We want the biaxial strain in the (0001) plane at which Ti (P6/mmm) has a minimum optical phonon frequency of 84.25 cm⁻¹, with a tolerance of 1.00 cm⁻¹. Each run is a PET-OMat-S calculation in UPET 0.3.1. For this question, the set of allowed settings is fixed: -1.5, -1, -0.5 and 0 %.

The first run, at 0 %, gives 101.96 cm⁻¹. The result of the first run, made at the edge of the range of settings, was above the target. This leaves settings on one side only. Of these, -1 % is run next, with the result 84.12 cm⁻¹. The value is close enough to the target of 84.25 cm⁻¹, so no further run is needed. If we interpolate between the runs, the setting for exactly 84.25 cm⁻¹ is about -0.993 %.